I searched 12 crystals of four elements for a formation energy of -1.642 eV/atom within 0.090 eV/atom. The formation energy of each candidate was computed individually with PBEsol in VASP. For all candidates the mean atomic mass is known beforehand, as shown here.

```
candidate	structure	mean atomic mass (u)
Al4SbAsP2	Pmm2	46
Al3InCd2Se8	C2	75
Zr4Ti4Ag3Au	I4mm	90
ZrAlWC	P3m1	79
Al2CuAgTe4	Aem2	92
CrCoRuSi	F-43m	60
Ga3As2PO12	C2	32
Fe3NiPdPt	Amm2	88
Mg2MnFeO6	P4/mmm	26
TiCdB2O6	R-3	28
Co2PtSnO4	C2/m	62
HfSi2GeO8	P222_1	36
```

The choice was guided by earlier results for crystals of four elements, in which a higher mean atomic mass mostly came with a higher formation energy.

A first calculation for Co2PtSnO4 gave -1.055 eV/atom.

To bring the value down, I chose Al4SbAsP2, whose mean atomic mass is lower at 46 u. Its result was -0.380 eV/atom.

The result for Al4SbAsP2 moved away from the target, against the rule of thumb, so the mean atomic mass is not all that counts. With the result too high, a lower mean atomic mass was called for, and Mg2MnFeO6 (26 u) came next, giving -1.649 eV/atom.

Its value matches the target of -1.642 eV/atom within the tolerance, so this is the crystal I was looking for.